**Finding the strain along [001] under uniaxial stress that gives Sr2TiBr2N2 (I4/mmm) a target uniaxial stress**

For Sr2TiBr2N2 (I4/mmm), the uniaxial stress should come to −0.25 GPa, within 0.04 GPa. Calculations with PBEsol in VASP determine the strain along [001] under uniaxial stress needed. Calculations are available only at the following settings: -1.6, -0.8, +0.8 and +1.6 %.

A first calculation at −1.6 % yields −0.53 GPa.

The value so far is too low. Since more stretching needs more tensile stress, the next run moves to −0.8 %, which gives −0.24 GPa.

With this value inside the tolerance, no further runs are needed.

Exactly −0.25 GPa would follow at about −0.828 %, interpolated between the runs.